### Picking out one of the crystals of two elements by its density

Goal: find a crystal among 14 crystals of two elements with a density of 3.8 g/cm³ ± 0.2 g/cm³. Each candidate gets its own revPBE+D3 run in GPAW.

Each candidate's mean atomic mass is already available. The list:

```
candidate	structure	mean atomic mass (u)
KNa	CsCl type	31
InN	wurtzite	64
Lu2O3	P-3m1	80
ZnS	wurtzite	49
In2S3	R-3c	65
AlAs	wurtzite	51
AlP	zinc blende	29
AlN	wurtzite	20
BP	zinc blende	21
GaN	wurtzite	42
GaN	zinc blende	42
InAs	wurtzite	95
BAs	wurtzite	43
ZnTe	wurtzite	96
```

Guide for the choice: in earlier results for crystals of two elements, those with a higher mean atomic mass mostly also have a higher density.

Starting with In2S3, the calculated density is 4.8 g/cm³. That's too high, so next is a crystal with a lower mean atomic mass: AlAs, at 51 u. It gives 3.7 g/cm³. This crystal fits the target of 3.8 g/cm³. The search ends here.